Calculations with PBE in VASP are used to identify, among 14 crystals that contain cadmium, a crystal with a bulk modulus of 54 GPa, within 1 GPa. Candidates are taken one at a time.

Values of volume per atom from earlier calculations are available for all candidates and are given below.

| candidate | structure | volume per atom (Å³) |
|---|---|---|
| BaCd2P2 | P-3m1 | 26.2 |
| Cd2Hg2TeS3 | P3m1 | 28.9 |
| Mg2CdHgTe3S | Pmm2 | 32.6 |
| CdMoSnO6 | P312 | 13.3 |
| ScCd | CsCl type | 22.3 |
| Cd5HgTe4Se2 | P3m1 | 34.2 |
| Mg2ZnCdSe4 | P-42m | 26.7 |
| ZnCdSe2 | Pmc2_1 | 26.6 |
| Zn2Cd4TeS5 | P3m1 | 25.6 |
| Mg2ZnCdS4 | I-42m | 23.0 |
| Mg2ZnCdTe4 | Pm | 33.6 |
| Zn3CdSe2S2 | Pm | 23.3 |
| CdPb3Se4 | Pm-3m | 28.6 |
| Mg2CdBiCl3 | P4/mmm | 26.3 |

Previous results for crystals that contain cadmium show volume per atom and bulk modulus varying in opposite directions in most cases, those with a larger volume per atom having a lower bulk modulus. This was used to direct the search.

The first candidate is Mg2ZnCdTe4, with a calculated bulk modulus of 36 GPa.

The result lies below the target, so CdPb3Se4, whose volume per atom is smaller at 28.6 Å³, is calculated next. It yields 48 GPa.

A linear estimate based on the two most recent results suggests a volume per atom near 26.1 Å³. Calculated next is BaCd2P2, the nearest remaining at 26.2 Å³, giving 51 GPa.

The straight line through the two latest results indicates a volume per atom of about 23.8 Å³. Among those left, Zn3CdSe2S2, at 23.3 Å³, is nearest. It yields 58 GPa.

A straight line through the last two results puts the target at a volume per atom of about 25.0 Å³. Of the remaining candidates, Zn2Cd4TeS5 comes nearest, with 25.6 Å³, and gives 53 GPa.

Its value lies within the tolerance, and it is thus the crystal sought.